### In search of the right strain along [0001] under uniaxial stress: the transverse strain of TaNb3N4 (P-6m2)

The aim here is to find the strain along [0001] under uniaxial stress at which TaNb3N4 (P-6m2) attains a transverse strain of 0.142 %, to within 0.030 %. The answer comes from calculations with PBEsol, run in VASP. Within this study, a crystal can be computed at -1.5, -0.75, +0.75 and +1.5 % only.

At +0.75 %, the starting point, the calculation returns -0.133 %. It is well established that a crystal that is stretched in one direction usually shrinks across it. As the current result was too low, the setting -1.5 % was the sensible next choice, and it returned 0.276 %. On a linear estimate from the last two runs, the target lies near -0.76 %. The nearest setting on offer is -0.75 %, with a result of 0.136 %. This meets the target within the tolerance, and three runs were needed in all.

For reference, all of the runs discussed so far are collected in the following table, in the sequence in which they were made.

```
strain (%)  transverse strain (%)
0.75                       -0.133
-1.5                        0.276
-0.75                       0.136
```